Among 11 crystals that contain titanium, a crystal with a formation energy of -0.722 eV/atom within 0.100 eV/atom is sought. The candidates are calculated one after another with SevenNet-0 in SevenNet. Known values of the mean atomic mass for the candidates are collected in the following table.

| candidate | structure | mean atomic mass (u) |
|---|---|---|
| Ca2TiSnO6 | P4/mmm | 34.27 |
| ZrTiN2 | C2 | 41.78 |
| Zr3TiO8 | I-42m | 37.46 |
| TiNbSi3Ge | C2 | 49.61 |
| TiW7 | P2/m | 166.84 |
| Ti2NiSe2S2 | C2/m | 53.78 |
| HfTiPb2O6 | P4/mmm | 73.68 |
| TiTaNbC3 | P-3m1 | 59.63 |
| HfTi2N3 | R32 | 52.71 |
| ZrTi2SiO8 | P-1 | 28.59 |
| Ba2NaLaTi4O12 | P4/mmm | 41.00 |

Earlier results indicate that, within crystals that contain titanium, the formation energy mostly rises with the mean atomic mass: those with a higher mean atomic mass have a higher formation energy. The search was directed on this basis.

The first candidate is Ba2NaLaTi4O12, for which a formation energy of -3.087 eV/atom is obtained.

To raise the result, a crystal with a higher mean atomic mass is selected: TiW7 (166.84 u). Its calculation yields -0.098 eV/atom.

The value is too high, and TiTaNbC3, having a lower mean atomic mass of 59.63 u, is therefore examined. It gives -0.724 eV/atom.

The target of -0.722 eV/atom is reached within the tolerance, and the search was completed after three runs with this crystal.